The goal is the thickness of a film with (100) faces that brings the mean nearest-neighbour distance of Cs2SnBrCl5 (I4mm) to 2.691 Å, with a tolerance of 0.001 Å. The runs use PBEsol in VASP 6.6.1. For this question, the workflow performs runs at 3.7, 7.4, 11.1 and 14.8 Å and at no intermediate setting.

We start at 14.8 Å and obtain 2.717 Å. An extreme setting gives the first value, and that value is too high. The search therefore continues on the one remaining side with 7.4 Å, which returns 2.704 Å. Continuing in the same direction, we run at 3.7 Å, which returns 2.691 Å. The target of 2.691 Å is met within the tolerance, so no further run is needed.